Finding the pressure that gives Ge5TeSe4 (C2/m) a prescribed change in volume per atom

The change in volume per atom of Ge5TeSe4 (C2/m) is to be brought to −0.7 %, with a tolerance of 0.1 %, by varying the pressure. All values are obtained from LDA calculations in SIESTA. Only a limited set of settings is available for the calculations, namely 0.5, 1, 1.5 and 2 GPa.

A first run is made at 1.5 GPa, and a value of −2.1 % is obtained. A value below the target is obtained, and a second point is needed to see the trend. At 2 GPa, the result is −2.8 %. A straight-line estimate from the last two runs gives approximately 0.50 GPa. The nearest possible setting, 0.5 GPa, is taken, and a value of −0.7 % results. This is within the tolerance, and the search is ended.

For reference, every run is summarized below in the order of execution.

<table>
<tr><th>pressure (GPa)</th><th>change in volume (%)</th></tr>
<tr><td>1.5</td><td>−2.1</td></tr>
<tr><td>2</td><td>−2.8</td></tr>
<tr><td>0.5</td><td>−0.7</td></tr>
</table>